Selecting from crystals of space group R-3m by density

The task is to find, among 11 crystals of space group R-3m, a crystal whose density is 4.29 g/cm³, within 0.30 g/cm³. Each candidate is calculated in turn with r2SCAN as implemented in VASP 6.6.1.

Each candidate's mean atomic mass is available beforehand and is shown below.

| candidate | mean atomic mass (u) |
|---|---|
| TiSi | 38 |
| AlNi | 43 |
| CdCN2 | 38 |
| BAs | 43 |
| ZrTa3C4 | 85 |
| ZnCdC2N4 | 32 |
| InAgSe2 | 95 |
| W3Mo | 162 |
| HfPd3 | 124 |
| Zn2PBr | 60 |
| In2TeS | 97 |

Earlier results for crystals of space group R-3m show a tendency for the density to be higher when the mean atomic mass is higher. This is used to guide the selection.

The first candidate is CdCN2, with a density of 4.75 g/cm³.

This is too high, so a crystal with a lower mean atomic mass comes next: ZnCdC2N4, whose mean atomic mass is 32 u. It gives 4.48 g/cm³.

This crystal matches the target of 4.29 g/cm³ within the tolerance and is the one that was looked for.